**Biaxial strain in the (0001) plane as a control on the Fermi velocity of ZnAl2 (P-3m1)**

For ZnAl2 (P-3m1), we search for the biaxial strain in the (0001) plane that yields a Fermi velocity of 12.61 ×10⁵ m/s within 0.02 ×10⁵ m/s, running PBE calculations in VASP. Runs are available at -3, -2, -1 and 0 % and at no other settings.

A first run at 0 % returns 12.81 ×10⁵ m/s. With the first run at the edge of the range and its value too high, every remaining candidate lies on one side. The search turns to −1 % and obtains 12.68 ×10⁵ m/s. The two most recent runs define a straight line that meets the target at about −1.5 %. The run at −2 %, the nearest available setting, gives 12.56 ×10⁵ m/s. Neither −2 % nor −1 % brings the result within the tolerance, although the target of 12.61 ×10⁵ m/s lies between their values. The search therefore reports −2 % as the closest, with 12.56 ×10⁵ m/s, and estimates from a straight line between the two that the target lies at about −1.6 %.